For 11 crystals that contain indium, the formation energy is calculated with PBEsol in VASP, candidate by candidate, until one reaches -0.20 eV/atom within 0.02 eV/atom. For each candidate, the mean nearest-neighbour distance is already known from earlier calculations:

```
candidate            mean nearest-neighbour distance (Å)
Al7Ga2InSb6As4 (Pm)                               2.5650
RbInH8N4 (P4/n)                                   1.2448
AlIn3P4 (R3m)                                     2.4720
Na10In2Se3S5 (P1)                                 2.6457
In4SbAsP2 (P-4m2)                                 2.6099
Mg2In3As3 (P4mm)                                  2.9386
ScIn3N4 (P3m1)                                    2.1307
MgZrInRu (P4mm)                                   2.8046
In5Ag3Au2Bi2 (Cm)                                 2.8322
GaIn5As6 (P3m1)                                   2.5886
Al3InSb4 (Pmm2)                                   2.7316
```

The choice of candidate follows a trend from earlier results for crystals that contain indium: where the mean nearest-neighbour distance is larger, the formation energy is mostly higher as well.

The first run, for RbInH8N4, yields a formation energy of -0.35 eV/atom. The result is too low, so the next candidate has a larger mean nearest-neighbour distance: AlIn3P4, with 2.4720 Å. It gives -0.28 eV/atom. Since the value is below the target, a crystal with a larger mean nearest-neighbour distance is chosen next. This is GaIn5As6, at 2.5886 Å, and it gives -0.19 eV/atom. This crystal meets the target of -0.20 eV/atom, found after three runs.